**The mean nearest-neighbour distance of crystals of four elements: a screening study**

Here the question is which of 12 crystals of four elements reaches a mean nearest-neighbour distance of 2.07 Å, give or take 0.03 Å. The mean nearest-neighbour distance is computed for one candidate at a time, with PBEsol in VASP 6.6.1. For all candidates, the mean atomic mass is known in advance:

```
candidate,mean atomic mass (u)
BaSrAl2Pt2 (Pmm2),112
Ga4CdSb4Se (R3m),96
MgZnCd2Te4 (I-4),103
TaBe2SbAs4 (Pmm2),78
Zr3Hf3C2N4 (Pm),74
TiNb2MnP2 (Pmn2_1),58
Si3Ge2SnC2 (Pmm2),47
Lu3CoPt2Bi3 (Imm2),178
ZnCd2HgTe4 (Cm),125
Al3CuPtRh (P4mm),74
Fe2BiAsO6 (R3),49
ZrHfTiN3 (P2/m),60
```

Earlier results for crystals of four elements show that those with a higher mean atomic mass mostly have a larger mean nearest-neighbour distance, and we use this to guide the choice. Starting with ZnCd2HgTe4, we obtain 2.72 Å. The result is too high. Going to a lower mean atomic mass leads us to Si3Ge2SnC2 (mean atomic mass 47 u), with a result of 2.07 Å. That is within the tolerance, so the search ends with this crystal.